We looked for the strain along [001] under uniaxial stress at which Co3Ni2Si10 (C2/m) has a transverse strain of 0.378 %, to within 0.050 %, using PBE in SIESTA 5.4.2. Runs were only possible at -2, -1, +1 and +2 %.

We started at -2 %, which gave 0.483 %.
Because a crystal that is stretched in one direction usually shrinks across it and the last result was too high, the next setting followed directly: -1 %. Its run gave 0.239 %.
No setting met the target. -2 % and -1 % are neighbours among the available settings and their results bracket 0.378 %, but neither was within the tolerance. The closest was -2 %, with 0.483 %. A straight line between the two results reaches the target at about -1.6 %.